## Screening of crystals that contain silicon for a chosen mean nearest-neighbour distance

This search covers 10 crystals that contain silicon. It looks for a mean nearest-neighbour distance of 2.230 Å, within 0.030 Å. Each run is a SevenNet-l3i5 calculation in SevenNet for a single candidate.

The following table gives each candidate with its mean atomic mass, known beforehand.

| candidate | mean atomic mass (u) |
|---|---|
| LaScSi2O7 (C2) | 32.00 |
| Zr3Si3N8 (R3) | 33.57 |
| CdCu2SiTe4 (I-42m) | 97.25 |
| Li2SiO3 (Cmc2_1) | 14.99 |
| VCoSi (Pnma) | 45.99 |
| SiGe2Sn (Pm) | 73.01 |
| Y2Si2S7 (C2/m) | 41.67 |
| Pd3PtSi4 (P4mm) | 78.34 |
| Mn2RuSi (F-43m) | 59.76 |
| Ca2SiO4 (I4/mmm) | 24.61 |

Earlier results cover crystals that contain silicon. Within this group, the mean nearest-neighbour distance is mostly larger when the mean atomic mass is higher. This trend guides the next choice.

Run 1: LaScSi2O7. Result: 1.749 Å.

The result falls short. The search moves to a higher mean atomic mass. The candidate is SiGe2Sn, at 73.01 u. The result is 2.483 Å.

By a straight line through the last two points, the target needs a mean atomic mass of about 58.87 u. Of the remaining crystals, Mn2RuSi is closest with 59.76 u. It yields 2.509 Å.

With Mn2RuSi, the value moved the wrong way. So the mean atomic mass alone does not decide the outcome. Since the value is too high, Y2Si2S7 follows. Its mean atomic mass of 41.67 u is lower. The calculation gives 2.238 Å.

The condition is fulfilled by this crystal. No further candidates are examined.